There are 12 crystals of space group P3m1 to choose from, and the goal is a minimum direct gap of 1.11 eV within 0.10 eV. Candidates are calculated in turn with SCAN in VASP 6.6.1.

For each candidate, the formation energy from earlier calculations is as follows.

```
candidate  formation energy (eV/atom)
YAlO3                           −3.36
LaScO3                          −3.70
Mg2PBr                          −1.15
InB2PN2                         −0.18
AlB2PN2                         −0.75
MgCd2Te3                        −0.65
GaAlSb2                         −0.17
AlGaInP3                        −0.48
Al3SbAsP                        −0.45
TiSiC2                          −0.23
Cd2TeS                          −0.58
Zr2Si3C5                        −0.15
```

Earlier results for crystals of space group P3m1 show that those with a higher formation energy mostly have a smaller minimum direct gap. That guides the choice of the next candidate. I started with Mg2PBr and got a minimum direct gap of 2.51 eV. The last result lies above the target. Going to a higher formation energy, the choice is Zr2Si3C5 with −0.15 eV/atom, giving 1.13 eV. That result is within the tolerance of the target, so this is the crystal the search was after.